Search among crystals of space group Fmm2 for a wanted minimum direct gap

Calculations with HSE06@PBE (GPAW) were run on one candidate after the other to find which of 8 crystals of space group Fmm2 has a minimum direct gap of 2.64 eV, with a tolerance of 0.20 eV. Structural relaxation had been carried out separately with PBEsol, prior to the calculations reported here.

For each candidate, the known mean atomic mass is given in the following table.

| candidate | mean atomic mass (u) |
|---|---|
| Ga2In2As3P | 78.10 |
| ZrSi3O8 | 25.29 |
| K2Zr2Au2PN3 | 72.76 |
| Mg2Cd2Te3Se | 91.90 |
| Si3GeO8 | 23.74 |
| Si3SnO8 | 27.58 |
| Cs2Pt3Se2S2 | 119.24 |
| Cs2Al2Br3Cl3 | 66.58 |

Since, for crystals of space group Fmm2, a higher mean atomic mass has mostly been found together with a smaller minimum direct gap, this trend served as a guide for the choice.

First in line is Mg2Cd2Te3Se, yielding 2.17 eV. Since the value falls short, a candidate with a lower mean atomic mass comes next. That is Ga2In2As3P (78.10 u), which gives 0.79 eV. Contrary to the rule of thumb, the value for Ga2In2As3P lies further from the target, which indicates that the mean atomic mass alone does not decide the outcome. Since the value is below the target, the next choice is Cs2Al2Br3Cl3, whose mean atomic mass is lower at 66.58 u. The result is 2.64 eV. Hence this crystal is the one being looked for, and no further candidates need to be examined.